Candidates are calculated one after another until one has an elastic constant C44 of 18.1 GPa, within 4.0 GPa. The pool holds 13 crystals of space group P-3m1. The method is PET-OMat-S in UPET 0.3.1. Each candidate has a volume per atom from earlier calculations. These values are collected in the table.

```
candidate   volume per atom (Å³)
Ni7IrSi4                    11.3
NiMoP2                      13.5
Zr4Sn2CN                    17.8
VCrAs2                      15.8
LaAl2As2                    22.9
Ta2Nb                       18.3
YAlN2                       11.6
InFe2Rh3                    14.8
Al2InN3                      9.9
Zr5TaSi2C4                  14.8
BaMg2Bi2                    35.2
TiVCrN3                      9.0
BaZrP2O8                    15.6
```

The choice of candidate follows a rule for crystals of space group P-3m1. In earlier results, a larger volume per atom mostly came with a lower elastic constant C44. First, Al2InN3 is calculated. It gives 111.0 GPa. The value is too high. The search moves to a larger volume per atom. For LaAl2As2, with 22.9 Å³, the result is 46.1 GPa. This is above the target. The next candidate should have a larger volume per atom. The choice is BaMg2Bi2 (35.2 Å³), which gives 20.4 GPa. This crystal meets the target of 18.1 GPa. The search ends here.